**Locating the share of Ni replaced by Al at which Ni (fcc) attains a required shear modulus**

To identify the share of Ni replaced by Al giving a shear modulus of 88 GPa (tolerance 3 GPa) for Ni (fcc), we performed PBE calculations in VASP at several settings. Runs are available at 0, 25, 75 and 100 % and at no other settings.

The first run, at 75 %, gives 36 GPa.

The value is too low. A further run at 25 % was needed to determine the direction of the trend, and gives 86 GPa.

As this falls within the tolerance, the search stops, having taken two runs in total.